Finding the biaxial strain in the (0001) plane that gives AlInO3 (P6_3/mmc) a chosen density

For AlInO3 (P6_3/mmc), the density is to reach 5.487 g/cm³, within 0.010 g/cm³. The biaxial strain in the (0001) plane needed for this is found with MACE-MPA-0 calculations in MACE 0.3.16. The available runs are limited to -2, -1, 0, +1 and +2 %.

A first run is made at 0 %. The result is 5.614 g/cm³.

The next run uses +1 % and gives 5.549 g/cm³. This choice follows from the last result, which was too high, and from the fact that stretching a crystal usually lowers its density.

By a linear estimate from the last two runs, the target lies at about +2.0 %. The next run is at +2 %, the closest setting. It gives 5.486 g/cm³.

This is within the tolerance. The search ends here.